Target: formation energy = -1.134 eV/atom ± 0.070 eV/atom. Candidates: 10 crystals that contain hafnium. Method: r2SCAN in the unnamed code, one candidate per run.

Values of volume per atom for the candidates, from earlier calculations:

| candidate | structure | volume per atom (Å³) |
|---|---|---|
| HfTiN | Pmn2_1 | 13.8 |
| HfSiS4 | I4_1/amd | 20.9 |
| HfSiN2O | Cc | 15.1 |
| Hf5S4 | I4/m | 19.6 |
| Sr2ZrHfO6 | P4/mmm | 14.1 |
| HfWO5 | Pmc2_1 | 16.7 |
| Zr5HfAl2N2 | Amm2 | 17.4 |
| HfZnO3 | R-3 | 11.5 |
| ZrHf3Pb8 | Cm | 25.1 |
| HfSnO4 | I4_1/a | 11.3 |

Rule from earlier results, limited to crystals that contain hafnium: a larger volume per atom mostly goes with a higher formation energy. This rule guides the choice.

1. ZrHf3Pb8 is calculated first. Its formation energy is 0.013 eV/atom.
2. The result exceeds the target. The next candidate has a smaller volume per atom: HfSiS4 (20.9 Å³), giving -1.179 eV/atom.

This is the crystal sought. The search is complete after two runs.